In this example we search 13 crystals of space group P-4m2 for a transverse speed of sound of 1.4 km/s, allowing 0.1 km/s, and we calculate the transverse speed of sound of one candidate at a time with MACE-MPA-0 in MACE 0.3.16. We already know the mean atomic mass of all the candidates, and it is given in the following table.

| candidate | mean atomic mass (u) |
|---|---|
| Ga2PN | 46.11 |
| MgCdO2 | 42.18 |
| AlInP2 | 50.94 |
| AlIn5P6 | 65.58 |
| ZnCoTe2 | 94.88 |
| MgZnCd2O4 | 47.31 |
| GePb2C | 124.76 |
| VAlN2 | 26.48 |
| Mg2Co3Cu3C2 | 44.01 |
| CrFeNi3Pt3 | 108.64 |
| AlGaIn2Sb4 | 101.67 |
| NiPd2PtGe2 | 101.98 |
| SiGe3 | 61.49 |

Since earlier results for crystals of space group P-4m2 mostly pair a higher mean atomic mass with a lower transverse speed of sound, we can use the mean atomic mass to steer the search among these candidates.

The first candidate is ZnCoTe2, and the calculation gives a transverse speed of sound of 1.9 km/s.

This is too high, so a crystal with a higher mean atomic mass is chosen next: GePb2C, with a mean atomic mass of 124.76 u. It gives 1.4 km/s.

That falls within the tolerance, so the search ends here with this crystal after two runs.